Setting the band gap of Ti3GeO8 (C2) by strain along [100] under uniaxial stress

This memo records a search for the strain along [100] under uniaxial stress at which Ti3GeO8 (C2) has a band gap of 3.751 eV, within 0.007 eV, using PBE in Quantum ESPRESSO. Structural relaxation was done separately, with PBEsol, prior to these calculations. Calculations can be carried out for -3.6, -2.4, -1.2 and 0 % only, and at no other setting.

The search starts at 0 %, which gives 3.634 eV. The extreme setting used first gave a value below the target, so the search continues on one side only, with -2.4 %. The result is 3.739 eV. The last step went in the right direction but not far enough. The next run is at -3.6 %, further on. It gives 3.773 eV. The results for the adjacent settings -3.6 % and -2.4 % enclose 3.751 eV, yet each lies outside the tolerance. The closest result belongs to -2.4 % and amounts to 3.739 eV. Joining the two results by a straight line gives an estimate of about -2.8 % for the target.